## Tuning the biaxial strain in the (100) plane to reach a chosen volume per atom in Zn3CdSe2S2 (Cmm2)

Which biaxial strain in the (100) plane brings the volume per atom of Zn3CdSe2S2 (Cmm2) to 22.299 Å³? We accept anything within 0.030 Å³. To find out, we run PBEsol in VASP 6.6.1. The catch is that runs exist for 0, +0.8, +1.6 and +2.4 % and for nothing in between.

At +1.6 %, the first run gives 22.524 Å³. The value came out too high. What we know is that stretching a crystal usually gives it more volume. So +0.8 % is the sensible next step. It gives 22.312 Å³. This is close enough to 22.299 Å³. We are done, after two runs.